The aim was to find the biaxial strain in the (10-10) plane at which the mean nearest-neighbour distance of Sc2AlGaO6 (P-6m2) came to 1.9613 Å, within 0.0010 Å. The runs used MACE-MPA-0 in MACE. Only a fixed set of settings was available for the simulations: -1.5, -0.75, 0, +0.75 and +1.5 %.

The initial run was made at 0 % and gave 1.9564 Å. The value so far was too low. Since stretching a crystal usually moves its atoms apart, the next run used +1.5 %, which gave 1.9658 Å. A straight line through the last two runs reached the target at about +0.78 %. The nearest available setting was +0.75 %, which gave 1.9610 Å. That settled it. The result lay within the tolerance, and three runs had been enough.